**Search among crystals of four elements for a target formation energy**

Which of 12 crystals of four elements has a formation energy of −2.43 eV/atom, within 0.09 eV/atom? The formation energy is calculated with PBE in the unnamed code, one candidate at a time. Below, the known mean atomic mass is given for each candidate.

| candidate | structure | mean atomic mass (u) |
|---|---|---|
| Ba4TlCdSn2 | R-3m | 138 |
| BaCu2GeO4 | P-3m1 | 50 |
| NiIrRu2Si8 | R3m | 56 |
| CsYZnTe3 | Cmcm | 112 |
| ZrTa2Nb2N5 | R3m | 71 |
| HfSi2SnO8 | Imm2 | 40 |
| Ba3LiRu2O9 | P6_3/mmc | 51 |
| SiGe3Sn6Pb2 | C2 | 114 |
| MnFeNiPt | Pmm2 | 91 |
| Ba2ScSbO6 | Fm-3m | 54 |
| Ga2In2AsP3 | Pmm2 | 67 |
| Sr2NbFeO6 | P4/mmm | 42 |

For crystals of four elements, earlier results indicate that the formation energy is mostly higher where the mean atomic mass is higher, which informs the choice of candidate.

1. Ba3LiRu2O9 is the first candidate. Its formation energy is −1.92 eV/atom.
2. Since the result is too high, HfSi2SnO8 is chosen for its lower mean atomic mass (40 u). It gives −2.41 eV/atom.

With the target of −2.43 eV/atom met within the tolerance, this crystal is the one that was looked for.